To find out at which biaxial strain in the (001) plane the volume per atom of Sc4Al3N7 (Immm) equals 10.103 Å³ within 0.040 Å³, a series of MACE-MPA-0 runs was made in MACE. Keep in mind that results exist only at -2.4, -1.2, 0, +1.2 and +2.4 %.

At 0 %, the first result is 10.278 Å³. The value so far is too high. Since stretching a crystal usually gives it more volume, the next setting to try is -2.4 %, which gives 9.903 Å³.

A linear estimate from the last two runs points to about -1.1 %. We use -1.2 %, the closest setting available, and get 10.087 Å³. This is close enough to the target of 10.103 Å³, and the search ends after three runs.